The goal is a density of 8.3 g/cm³, within 0.3 g/cm³. We test 13 crystals that contain nitrogen one by one, using optB88-vdW in VASP. We already know the mean atomic mass of all candidates. The table shows it.

```
candidate          mean atomic mass (u)
GaN (P-6m2)                        41.9
Ga2SbN (P3m1)                      68.8
MgGeN2 (Pna2_1)                    31.2
AlGaPN (I-4m2)                     35.4
Ca2N (R-3m)                        31.4
TaCrN2 (P4/mmm)                    65.2
B2SbN (P-6m2)                      39.3
V2W2CN3 (Pmm2)                     65.4
ZrN (rock salt)                    52.6
LiPN2 (I-42d)                      16.5
BN (wurtzite)                      12.4
TaMoN2 (P6_3/mmc)                  76.2
InN (rock salt)                    64.4
```

In earlier results for crystals that contain nitrogen, a higher density mostly comes with a higher mean atomic mass. Candidates are chosen with this in mind.

1. A first calculation, for TaCrN2, gives 10.8 g/cm³.
2. This is too high, so a crystal with a lower mean atomic mass is next: ZrN, with 52.6 u. It gives 7.2 g/cm³.
3. Since the value is too low, we try InN. Its mean atomic mass of 64.4 u is higher. The result is 8.2 g/cm³.

It meets the target within the tolerance. The search ends after three runs.